At which biaxial strain in the (0001) plane does the strain normal to the plane of MgSc2C2 (P-6m2) reach 0.444 %, within 0.040 %? This was determined with MACE-MPA-0 calculations in MACE 0.3.16. Only the settings -1, -0.5, +0.5 and +1 % were accessible in the calculations.

Starting at +1 %, the calculation yields -0.418 %. Given that a crystal that is stretched in a plane usually gets thinner across it, and that the value so far is too low, the next setting is -0.5 %. It gives 0.221 %. Joining the last two runs by a straight line gives an estimate of about -1.02 %, and the closest setting that can be used, -1 %, gives 0.459 %. That is close enough to 0.444 %, and the search concludes after three runs.